### GaInP2 (P3m1): band gap as controlled by pressure

The aim is to find the pressure at which GaInP2 (P3m1) has a band gap of 1.343 eV (tolerance 0.005 eV). Calculations were run with G0W0@PBE in ABINIT 10.8.3. Structures were taken as relaxed with PBEsol prior to the calculations reported here. The available settings are limited to 0, 0.5, 1 and 1.5 GPa.

The search begins at 0 GPa, which yields 1.268 eV. An undershoot at the very first run, which used the outermost setting, leaves a single direction open. Moving one step in that direction, to 1 GPa, gives 1.342 eV. This is within the tolerance of the target, so the search ends here.